Among 8 crystals that contain tungsten, one with a volume per atom of 14.315 Å³ within 0.100 Å³ is sought. Candidates are calculated one after another using PBE in GPAW.

The candidates and their previously known mean atomic mass are as follows.

```
candidate  structure  mean atomic mass (u)
CoRu2W        P4/mmm                   111
WMo             Cmmm                   140
PtWGe          P-62m                   151
VCrW2N4         P2/m                    66
NbW             R-3m                   138
AlWMo           Imm2                   102
TaW2Si5Ge         Cm                    85
TaWMo2Si8      I-4m2                    65
```

Earlier results for crystals that contain tungsten show that those with a higher mean atomic mass mostly have a larger volume per atom. This trend guides the choice of candidates.

The search begins with NbW, whose volume per atom comes out as 17.462 Å³. A result above the target calls for a crystal with a lower mean atomic mass. The next candidate, AlWMo (102 u), gives 15.710 Å³. Joining the two latest results by a straight line gives a mean atomic mass of roughly 73 u for the target. Among those left, VCrW2N4 (66 u) is nearest, and its result is 9.379 Å³. The last two results, taken on a straight line, point to a mean atomic mass of about 94 u. The closest remaining crystal, TaW2Si5Ge with 85 u, gives 14.333 Å³. This crystal thus meets the target of 14.315 Å³ within the tolerance and ends the search after four runs.